## Locating a prescribed mean nearest-neighbour distance among crystals that contain platinum

Target: a mean nearest-neighbour distance of 2.67 Å within 0.01 Å. Candidates: 12 crystals that contain platinum. Calculations: PBE, GPAW, one at a time.

Each candidate, with its mean atomic mass, which is already known:

```
candidate   structure  mean atomic mass (u)
HfCoPt2Si4         Pm                 92.49
CoPtRuSi6        I4mm                 58.18
PtRu5             R32                116.74
NiPtGe2        Pmn2_1                 99.76
FePdPt           Imm2                119.12
Ti4PtSi3           Pm                 58.85
Ti2NiPtSn2        R3m                 97.82
NiPtSiGe       Pmn2_1                 88.62
CdPtS2         P4/mmm                 92.90
Ga2Pt          I4/mcm                111.51
AlCu2Pt          C2/m                 87.29
PdPtSiGe       Pmc2_1                100.55
```

Among crystals that contain platinum, a higher mean atomic mass has mostly gone with a larger mean nearest-neighbour distance in earlier results. The choice of candidate follows this trend.

First candidate: CdPtS2, with a mean nearest-neighbour distance of 2.62 Å. Too low, so a crystal with a higher mean atomic mass is next: PdPtSiGe, with mean atomic mass 100.55 u. It gives 2.48 Å. With PdPtSiGe, the result moved away from the target. The rule of thumb fails here, so mean atomic mass is not the only factor. The search continues. Since the last result is too low, the next candidate has a higher mean atomic mass: FePdPt, at 119.12 u, giving 2.69 Å. Linear estimate from the last two results: mean atomic mass about 117.35 u. Closest remaining candidate: PtRu5, at 116.74 u. Result: 2.68 Å. The result matches the target 2.67 Å, so this is the crystal looked for. The search stops after four runs.